## Target band gap of AlInS3 (R32): search over the share of S replaced by Se

The aim is to find the share of S replaced by Se at which the band gap of AlInS3 (R32) reaches 0.880 eV within 0.090 eV. Each run uses PBEsol in VASP. Only the settings 0, 16.7, 50 and 83.3 % are available for calculation.

Run 1 is at 16.7 % and gives 1.161 eV. The value lies too high. To find which way to go, the next run is at 83.3 %, and it gives 0.279 eV. The last two runs, joined by a straight line, point to about 38 %. The closest available setting, 50 %, gives 0.725 eV. No available setting meets the target of 0.880 eV within the tolerance. The target falls between the results for 16.7 % and 50 %, which are adjacent settings. Of these two, 50 % comes closest, with 0.725 eV. Linear interpolation places the target at about 38 %.